Question: at which strain along [0001] under uniaxial stress does the volume per atom of CdTe (wurtzite) reach 36.11 Å³, within 0.01 Å³? I answer it with PBE calculations in VASP 6.6.1. The settings available to me are -1.5, -1, -0.5 and 0 %, and no others.

First run at 0 %: 36.28 Å³. The value so far is too high. Since stretching a crystal usually gives it more volume, I moved to -1 %, which gives 36.12 Å³. The result matches the target of 36.11 Å³ closely enough, so I end the search.